The task is to find, among 15 crystals of space group R3m that contain phosphorus, a crystal with a bulk modulus of 63.36 GPa, to within 1.00 GPa. Each candidate is calculated separately with GFN1-xTB in tblite.

The volume per atom of each candidate has been calculated before. These results are collected below.

```
candidate   volume per atom (Å³)
Al6GaP7                    21.58
AlInP2                     23.79
Al5B2As5P2                 19.11
Ga2In3P5                   24.61
In7As3P4                   27.15
AlB3P2N2                   10.49
Ga6BiPO14                  12.50
In5As2P3                   27.12
Ga2AsP                     23.16
In2AsP                     27.24
Al3In4P7                   24.19
Al3GaInP5                  22.56
In4AsP2N                   24.43
GaIn4AsP4                  25.81
Al3Ga2As4P                 22.34
```

Earlier results for crystals of space group R3m that contain phosphorus show that those with a larger volume per atom mostly have a lower bulk modulus. We use this to guide the choice.

1. Our first calculation is for Al5B2As5P2. The bulk modulus is 85.31 GPa.
2. That is too high, so next we pick a crystal with a larger volume per atom: Ga2AsP, at 23.16 Å³. It gives 62.89 GPa.

This crystal meets the target of 63.36 GPa. The search took two runs.